### Picking out one of the crystals of space group C222_1 by its formation energy

The task here is to pick out, from 11 crystals of space group C222_1, one with a formation energy of -1.585 eV/atom to within 0.090 eV/atom. The formation energy is calculated one crystal after another, using SevenNet-l3i5 in SevenNet 0.13.0.

Earlier calculations give the volume per atom of every candidate, listed below.

| candidate | volume per atom (Å³) |
|---|---|
| In3Sb2As | 34.2 |
| SiGeO4 | 15.4 |
| LaP3O9 | 14.4 |
| AlGaInP3 | 22.7 |
| SiO2 | 15.8 |
| Li2AlGaO4 | 11.2 |
| Al3SbAs2 | 26.1 |
| LaAs3O9 | 16.2 |
| SnSiO4 | 17.5 |
| Li2GaInO4 | 12.9 |
| LaSb3O9 | 18.4 |

Past results on crystals of space group C222_1 point one way. A larger volume per atom usually comes with a higher formation energy, and that helps decide what to try.

Starting with Li2AlGaO4, the calculated formation energy is -2.377 eV/atom.

That's too low, so next is a crystal with a larger volume per atom: SnSiO4, at 17.5 Å³. It gives -2.035 eV/atom.

A straight line through the last two results puts the target at a volume per atom of about 25.8 Å³. Among the remaining candidates, Al3SbAs2 comes nearest, at 26.1 Å³. It gives -0.361 eV/atom.

A linear estimate from the two most recent results suggests a volume per atom of approximately 19.8 Å³. The nearest remaining candidate is LaSb3O9, with 18.4 Å³, which yields -1.535 eV/atom.

Done. LaSb3O9 comes out at -1.535 eV/atom, within range of -1.585 eV/atom. That took four runs.